The question is which strain along [0001] under uniaxial stress gives MgZnO2 (P3m1) a volume per atom of 12.279 Å³, to within 0.007 Å³. I answered it with PBE calculations in VASP 6.6.1. Runs are only available at -3, -2, -1 and 0 %.

At -2 % the result is 12.182 Å³. So far the result is too low. Because stretching a crystal usually gives it more volume, the setting moves to 0 %, which gives 12.278 Å³. Close enough to 12.279 Å³, so that ends the search after two runs.